We search 15 films that contain silicon for an ionisation energy of 4.8 eV, allowing a tolerance of 0.1 eV. Each candidate is treated individually with Quantum ESPRESSO at the PBEsol level. The following table gives the band gap of the candidates, taken from previous calculations.

```
candidate          crystal structure                    film  band gap (eV)
SnGeSiC(11-20)                  P3m1                   7.4 Å           0.27
HfSiC2(11-20)                   P3m1                   8.2 Å           0.47
Si7C(11-20)                      R3m                   3.7 Å           0.66
Al4SiO8(001)                    C2/m                  22.1 Å           2.66
TiSiC2(11-20)                   P3m1                   9.7 Å           0.96
TiSiN2O(010)                      Cc                  11.6 Å           1.88
Si2Ge2PN3O2(100)                   –  10 Å, P at the surface           1.92
SiGe3(010)                      Imm2        19.6 Å, H-capped           0.21
Cd2Si2SbP3(11-20)                  –  8 Å, Sb at the surface           0.40
Si3GeC2(100)                    Imm2                   6.2 Å           0.40
LiInSi2O6(001)                  C2/c                  10.1 Å           1.68
SiO2(110)                          –   9 Å, O at the surface           3.58
SiGe(001)                       Pmma        11.1 Å, H-capped           1.02
Y2Si2O7(110)                    C2/m                  16.1 Å           4.29
CdSiAs2(11-20)                   R3m                   4.1 Å           1.08
```

For films that contain silicon, prior data suggest that the band gap and the ionisation energy rise together: a larger band gap mostly coincides with a higher ionisation energy. This relation is used to guide the search.

For the first candidate, TiSiC2(11-20), the calculation yields 4.3 eV. The value lies below the target. The next candidate, LiInSi2O6(001), has a larger band gap of 1.68 eV and gives 6.1 eV. A linear estimate places the target at a band gap of about 1.16 eV. Among the candidates still available, CdSiAs2(11-20) (1.08 eV) lies nearest and returns 5.4 eV. This result is too high, so a crystal with a smaller band gap is chosen next: SiGe(001), with a band gap of 1.02 eV. It gives 4.7 eV. This crystal is therefore the one sought, and the search ends after four runs.